On the biaxial strain in the (11-20) plane required for a prescribed maximum zone-centre phonon frequency without LO shift of LiAlO2 (R-3m)

This study seeks the biaxial strain in the (11-20) plane that brings the maximum zone-centre phonon frequency without LO shift of LiAlO2 (R-3m) to 723.5 cm⁻¹, within 0.5 cm⁻¹, by means of LDA calculations with VASP. Calculations could be carried out only at -0.5, 0, +0.5 and +1 %.

We begin at 0 %, which gives 726.9 cm⁻¹.

The first value is above the target, and a single point cannot show the trend. A run at −0.5 % therefore follows, giving 730.2 cm⁻¹.

A straight line through the last two runs reaches the target at approximately +0.52 %. The nearest available setting, +0.5 %, gives 723.6 cm⁻¹.

The value thus meets the target of 723.5 cm⁻¹ within the stated tolerance, and the search ends here after three runs.